Among 11 crystals that contain oxygen, one is sought whose shear modulus is 12 GPa, within 3 GPa. Each candidate is calculated in turn, using MACE-MPA-0 in MACE.

For each candidate, the volume per atom is already known from earlier calculations. The following table gives these values.

| candidate | structure | volume per atom (Å³) |
|---|---|---|
| K2TaNbO6 | P4/mmm | 13.218 |
| Mg2ZnHgO4 | Amm2 | 14.293 |
| K2TaVO6 | P4/mmm | 12.356 |
| Zr3Hf2O10 | C2/m | 11.217 |
| La2InBiO6 | P-6m2 | 17.089 |
| ZrSiSn2O8 | C2/m | 11.493 |
| Gd2YO2 | I4/mmm | 25.667 |
| WSi3O8 | C2 | 17.432 |
| Li2Sc2SiGe3O12 | P1 | 12.297 |
| Cd2SO | P4/mmm | 17.001 |
| YAl3O6 | Pm | 11.326 |

Earlier work on crystals that contain oxygen gives a rule. A larger volume per atom mostly means a lower shear modulus. The search follows this rule. The first calculation is for K2TaNbO6. Its shear modulus is 107 GPa. This is too high. So the next candidate should have a larger volume per atom. It is WSi3O8, with a volume per atom of 17.432 Å³. It gives 14 GPa. That matches the target. No further crystal needs to be checked.